At which biaxial strain in the (001) plane does the density of MnFeNi6 (Cmmm) reach 8.636 g/cm³, give or take 0.020 g/cm³? Calculations with MEAM in LAMMPS 22 Jul 2025 can answer that. The choice is limited to the settings that can actually be calculated, namely -1.5, 0, +1.5 and +3 %.

At +1.5 %, the first calculation comes out at 8.419 g/cm³. With the current value too low, we can use a simple physical fact. Stretching a crystal usually lowers its density. Following this, the search moves to -1.5 % and obtains 8.639 g/cm³. With this result inside the tolerance, the search is complete after two runs. Interpolated between the runs, the precise point for 8.636 g/cm³ lies near -1.46 %.